The question addressed here is at which strain along [010] under uniaxial stress the transverse strain of TiNbN2 (C2/m) reaches 0.45 %, within 0.04 %. It is answered by rSCAN calculations in VASP. Calculations can be carried out only at -1.5, -0.75, +0.75 and +1.5 %.

The initial run is made at -0.75 % and yields 0.22 %. The current value is too low. It is known that a crystal that is stretched in one direction usually shrinks across it. The search therefore moves to -1.5 %, which yields 0.45 %. This value meets the target of 0.45 % within the tolerance, and no further run is needed.